We wish to determine the pressure for which GaB2PN2 (P3m1) has a mean nearest-neighbour distance of 1.634 Å, allowing a tolerance of 0.001 Å. Each trial is a calculation with PBEsol, carried out in SIESTA 5.4.2. The search is restricted to the settings at which runs can be performed, namely 0, 5, 10 and 15 GPa.

A first calculation at 0 GPa gives a value of 1.660 Å. As the value found so far is too high and pressure usually brings the atoms closer together, the search continues with 10 GPa. The result at this setting is 1.642 Å. Drawing a straight line through the two most recent points, we expect the target at roughly 14.4 GPa. The closest setting we can use is 15 GPa. It gives 1.634 Å. This value is close enough to 1.634 Å, and the search is complete after three runs.